In this exercise, the band gap of 8 crystals of space group P4_2/mnm is calculated one candidate at a time, using mBJ in VASP, until one comes within 0.1 eV of 2.8 eV. Structural relaxation was done beforehand, with PBEsol. We already know the mean atomic mass of all the candidates. The values are listed below.

```
candidate  mean atomic mass (u)
BeO                       12.51
Li2TiF6                   19.53
Li2PtF6                   35.88
MgO                       20.15
TiO2                      26.62
ZnO                       40.69
Na3AgO3                   32.12
SnO2                      50.24
```

To guide the choice, we rely on earlier results for crystals of space group P4_2/mnm: where the mean atomic mass is higher, the band gap is mostly smaller.

1. We start with BeO. Its band gap is calculated to be 9.3 eV.
2. The result is above the target, so we move to a crystal with a higher mean atomic mass. We choose SnO2 (50.24 u), which gives 2.8 eV.

The target of 2.8 eV is met within the tolerance, so this is the crystal we wanted.